We want the strain along [0001] under uniaxial stress that brings the band gap of ScAl2InN4 (P3m1) to 1.80 eV. A deviation of up to 0.01 eV is accepted. The runs use LDA, in FLEUR MaX-R8.1. The geometries come from an earlier relaxation with PBEsol. Bear in mind that the runs are limited to -3, -2, -1 and 0 %.

We start at 0 %. The result is 1.74 eV.

Starting at an extreme setting gave a value that was too low. Only one direction is now open. The next run uses −1 % and returns 1.80 eV. The target is met, so the search finishes.